Target: a mean nearest-neighbour distance of 2.309 Å (tolerance 0.002 Å) for MgZn2CdS4 (P3m1), adjusted through the thickness of a film with (11-20) faces. Method: PBE, GPAW. The computed settings are restricted to 4, 6, 7.9 and 9.9 Å.

The initial calculation at 9.9 Å yields 2.359 Å. A value that is too high at the very end of the range leaves only the settings on one side to be tried, and the search accordingly moved to 7.9 Å, where the result was 2.344 Å. The target has not yet been reached in this direction. A run further on, at 4 Å, gives 2.310 Å. This value lies within the tolerance of the target, and the search stops here.